## Adjusting the biaxial strain in the (001) plane to reach a set volume per atom in Si2GeO6 (C2)

Using SevenNet-l3i5 in SevenNet 0.13.0, we determined the biaxial strain in the (001) plane required for the volume per atom of Si2GeO6 (C2) to equal 13.910 Å³ within 0.050 Å³. Runs are available at -2.4, -1.2, 0, +1.2 and +2.4 % and at no other settings.

The first calculation, at 0 %, gave 13.650 Å³. The current result was too low, and given that stretching a crystal usually gives it more volume, the appropriate next setting was +2.4 %. This run returned 14.183 Å³. A straight line through the last two points reaches the target at about +1.2 %. The nearest available setting is +1.2 %, which gave 13.916 Å³. The result is within the tolerance, and no further runs were needed. In total the search took three runs.